Finding the share of Rh replaced by Au at which ScRh (CsCl type) reaches a target maximum zone-centre vibration frequency

Calculations with PBEsol in VASP 6.6.1 are used to find the share of Rh replaced by Au at which the maximum zone-centre vibration frequency of ScRh (CsCl type) equals 229.8 cm⁻¹ to within 2.0 cm⁻¹. Only the settings 0, 33.3, 66.7 and 100 % were available for the runs.

First, 100 % is tried, giving 205.9 cm⁻¹. Because the opening run already used the outermost setting and came out too low, the search could move in one direction only. The next run used 33.3 %, with the result 254.4 cm⁻¹. Linear estimation from the last two runs gives about 67 %. Of the available settings, 66.7 % lies nearest, and it yields 228.6 cm⁻¹. This is within the tolerance, so the search ends here.